Finding the pressure that gives AlGaIn4As6 (Cm) a chosen lattice parameter a

We want to know at which pressure the lattice parameter a of AlGaIn4As6 (Cm) reaches 18.558 Å, within 0.020 Å. We answer this with MACE-MPA-0 calculations in MACE. Runs are available at 0, 1, 2, 3 and 4 GPa and at no other settings.

A first calculation at 0 GPa returns 18.671 Å. The value obtained so far is too high. Since pressure usually shortens the lattice parameters, the next run uses 2 GPa, which gives 18.458 Å. From the last two results, a linear estimate places the target at roughly 1.1 GPa. The run at 1 GPa, the nearest available setting, yields 18.560 Å. That is within the tolerance, and the search stops here, after three runs in total.